**The pressure at which TiSiO4 (F-43m) reaches a given effective electron mass**

The runs below search for the pressure that gives TiSiO4 (F-43m) an effective electron mass of 3.493 mₑ, allowing 0.020 mₑ either way. They were done with PBE in GPAW. The geometries were not relaxed with the method used for the values here, but with PBEsol. Within this data set, results can only be looked up at 0, 1.5, 3 and 6 GPa.

Starting at 0 GPa, the calculation gives 3.614 mₑ.
The first run used a setting at one end of the available range, and its value came out too high. Only settings on one side of it remain, so the next run uses 1.5 GPa. It gives 3.499 mₑ.
That lies close enough to the target of 3.493 mₑ, so no further runs are needed.